### Finding the biaxial strain in the (110) plane at which AlBN2 (P-4m2) reaches a given volume per atom

For AlBN2 (P-4m2), the biaxial strain in the (110) plane is sought at which the volume per atom comes to 7.928 Å³ within 0.020 Å³. The runs use PBEsol in Quantum ESPRESSO 7.5. Calculations are available only at the following settings: -2, -1, 0, +1 and +2 %.

The first run, at 0 %, gives 8.068 Å³.

The value so far is too high. Since stretching a crystal usually gives it more volume, the next run uses -2 %, which gives 7.888 Å³.

With the target between the values at -2 % and 0 %, the search moves to -1 %, which gives 7.980 Å³.

Neither -2 % nor -1 % gives a result within the tolerance, although the target of 7.928 Å³ lies between their results and no setting exists between them. The closer of the two is -2 %, with 7.888 Å³. Linear interpolation puts the target near -1.6 %.